This memo describes a search among 15 crystals of four elements for one with a formation energy of −0.7693 eV/atom, within 0.1000 eV/atom. Candidates are calculated one by one with PBE in SIESTA. The following table summarises the volume per atom of the candidates, taken from earlier calculations.

| candidate | structure | volume per atom (Å³) |
|---|---|---|
| Al2Cd4AgIr | R3m | 20.526 |
| TaNbB2O8 | I-4m2 | 9.074 |
| GeBi2Te3Se | Imm2 | 34.604 |
| TiAl3CoW | Amm2 | 14.602 |
| TaFePb2O6 | P4/mmm | 13.183 |
| InBSbP | Pmm2 | 22.398 |
| Al2SnPbO6 | Pmm2 | 18.645 |
| Ti3TaSi3Ge | Pm | 15.441 |
| Sr3Zr2HfO9 | P4/mmm | 14.499 |
| BaNaLi4Si2 | P2_1/m | 23.241 |
| Na2CuBiF6 | P4/mmm | 18.378 |
| ZrTiSi2O8 | P321 | 20.076 |
| Zn4CdSeS4 | Cm | 22.307 |
| Mg5TeSe3S | Imm2 | 27.976 |
| Y2Sc3InAs6 | Cm | 22.829 |

For crystals of four elements, earlier results indicate that the formation energy is mostly higher where the volume per atom is larger. This trend is used to select the next candidate.

The initial candidate is Al2SnPbO6, which gives −1.4965 eV/atom. With the result too low, a candidate with a larger volume per atom is selected, namely InBSbP at 22.398 Å³. It yields 0.1714 eV/atom. A straight line through the last two results puts the target at a volume per atom of about 20.281 Å³. Of the remaining candidates, ZrTiSi2O8 comes nearest (20.076 Å³), and it gives −2.8313 eV/atom. A linear estimate from the last two results places the target near a volume per atom of 21.671 Å³. The closest remaining candidate is Zn4CdSeS4, at 22.307 Å³. Its result is −0.7580 eV/atom. This crystal matches the target of −0.7693 eV/atom within the tolerance. The search ends after four runs.